Which share of Mg replaced by Cd gives MgZnO2 (R3m) a Poisson's ratio of 0.3572? A deviation of up to 0.0030 is accepted. The Poisson's ratio is calculated with SevenNet-l3i5 in SevenNet. The available settings are 0, 33.3, 66.7 and 100 %. No others can be computed.

Start at 100 %. This gives 0.3960.

The result is too high, and the first run sat at the edge of the range. So only one direction is left. Running 66.7 % gives 0.3791.

The linear estimate from the last two runs is about 24 %. We take 33.3 %, the nearest available, and obtain 0.3591.

That is within the tolerance, so no further run is needed. Total: three runs.

The table lists all runs in the order they were made.

| share replaced (%) | Poisson's ratio |
|---|---|
| 100 | 0.3960 |
| 66.7 | 0.3791 |
| 33.3 | 0.3591 |